## The minimum direct gap as a criterion for choosing among crystals of space group P4/nmm that contain fluorine

We seek, among 14 crystals of space group P4/nmm that contain fluorine, a crystal whose minimum direct gap is 5.9 eV, to within 0.1 eV. Candidates are calculated one after another with PBEsol in VASP 6.6.1.

Previous calculations supply the formation energy for all candidates. They are listed below.

```
candidate  formation energy (eV/atom)
BaCuSF                         -2.115
CaMnAsF                        -1.871
LaSF                           -3.160
CaHF                           -2.269
BaAuSF                         -1.935
PbClF                          -1.821
BaCuTeF                        -1.955
SrMgF4                         -3.597
LaTeF                          -2.733
CaZnSbF                        -1.722
SrCdAsF                        -1.850
BaAgSF                         -2.085
BaIF                           -2.996
SrCdSbF                        -1.775
```

Among crystals of space group P4/nmm that contain fluorine, a higher formation energy has in earlier results mostly gone together with a smaller minimum direct gap. The search draws on this tendency.

1. The first candidate is CaHF. Its minimum direct gap comes out as 2.4 eV.
2. Since the value is too low, the next candidate should have a lower formation energy. For LaSF (-3.160 eV/atom), the result is 1.3 eV.
3. The result for LaSF moved away from the target, against the rule of thumb. The formation energy is evidently not all that counts. The search continues. Since the value is too low, the next candidate should have a lower formation energy. For SrMgF4 (-3.597 eV/atom), the result is 5.8 eV.

With this result the target is met within the tolerance. This crystal is the answer, and the search took three runs.